Calculations with GFN1-xTB in tblite are used to find the biaxial strain in the (001) plane at which AlGa2As3 (I-4m2) attains a mean nearest-neighbour distance of 2.475 Å, to within 0.001 Å. Runs can be carried out at 0, +1, +2 and +3 %, and at no other setting.

Starting at 0 %, the calculation returns 2.459 Å. The value obtained so far is too low. Since stretching a crystal usually moves its atoms apart, the next run uses +1 %, which gives 2.467 Å. By a linear estimate through the last two points, the target lies at about +2.0 %. The next run therefore uses +2 % and gives 2.475 Å. This value lies within the tolerance of the target, so the search stops here.